**Finding the biaxial strain in the (111) plane that gives ScAl3 (Cu3Au type) a chosen Fermi velocity**

Which biaxial strain in the (111) plane brings the Fermi velocity of ScAl3 (Cu3Au type) to 6.8 ×10⁵ m/s, give or take 0.1 ×10⁵ m/s? Runs with PBEsol in GPAW settle it. The available runs cover 0, +0.8, +1.6 and +2.4 % and nothing in between.

We start at 0 % and obtain 7.1 ×10⁵ m/s.

The search began at one boundary of the settings, where the value proved too high. Moving to the only side left, it tries +1.6 % and finds 6.8 ×10⁵ m/s. This result falls inside the tolerance, and the search stops here.